Using Quantum ESPRESSO and PBEsol, the Fermi velocity is calculated for candidates from a set of 10 crystals that contain tungsten, one at a time, until a value within 0.2 ×10⁵ m/s of 6.8 ×10⁵ m/s is found. Structural relaxation was performed separately, with PBE. The following table gives the mean atomic mass of every candidate, which is available in advance.

<table>
<tr><th>candidate</th><th>structure</th><th>mean atomic mass (u)</th></tr>
<tr><td>TaW2</td><td>Fmmm</td><td>182.88</td></tr>
<tr><td>CrWSb2</td><td>P-3m1</td><td>119.84</td></tr>
<tr><td>TaW</td><td>CsCl type</td><td>182.39</td></tr>
<tr><td>AlRu2W</td><td>P4/mmm</td><td>103.24</td></tr>
<tr><td>VWSb2</td><td>P-3m1</td><td>119.58</td></tr>
<tr><td>TaW</td><td>P4/nmm</td><td>182.39</td></tr>
<tr><td>WSi2</td><td>fluorite</td><td>80.00</td></tr>
<tr><td>TiW2</td><td>Fmmm</td><td>138.52</td></tr>
<tr><td>NbW2</td><td>Fmmm</td><td>153.53</td></tr>
<tr><td>NiPtW2</td><td>Pmmm</td><td>155.36</td></tr>
</table>

Earlier results for crystals that contain tungsten show that those with a higher mean atomic mass mostly have a higher Fermi velocity. This guides the choice of candidates.

1. Run 1, VWSb2: 2.6 ×10⁵ m/s.
2. Below target. Selecting a higher mean atomic mass: TaW (CsCl type), mean atomic mass 182.39 u, result 6.7 ×10⁵ m/s.

This crystal meets the criterion, which concludes the search.